Setting the band gap of BaTiO3 (Amm2) through control of strain along [001] under uniaxial stress

This section determines the strain along [001] under uniaxial stress at which the band gap of BaTiO3 (Amm2) reaches 2.10 eV, within 0.01 eV. The answer is obtained from PBEsol calculations in FLEUR. The available runs are restricted to the settings -1.5, -0.75, 0, +0.75 and +1.5 %.

The first run, at +0.75 %, gives 2.19 eV. The result lies above the target. To establish the direction, a second calculation is carried out at -0.75 %, which yields 2.10 eV. The value is within the tolerance of the target, so the search stops here, after two runs in total.